The target is a Young's modulus of 104.5 GPa for AlAs (zinc blende), with a tolerance of 1.0 GPa. We vary the share of As replaced by P and calculate each setting with PBE in VASP. We can run the calculation at 0, 25, 50, 75 and 100 %, and at no other setting.

Our starting point is 50 %, which gives 109.0 GPa. Since the result is too high and the direction is not yet known, a second run follows at 75 %, giving 113.9 GPa. Drawing a straight line through the last two results, we expect the target at about 27 %. The nearest setting we can use is 25 %, and it gives 104.2 GPa. That is close enough to the target of 104.5 GPa, and the search stops after three runs.